Calculations with PBE (unnamed code) were used to establish which share of As replaced by Sb brings the lattice parameter a of AlInAsP (P3m1) to 4.202 Å, with a tolerance of 0.007 Å. At 0, 33.3, 66.7 and 100 %, and at no other setting, runs could be performed.

At 100 %, the initial value is 4.253 Å.

Here the opening run sat at a limit of the range and came out too high. The search therefore turns to the remaining side, where 66.7 % gives 4.204 Å. That is close enough to 4.202 Å, and the search concludes after two runs.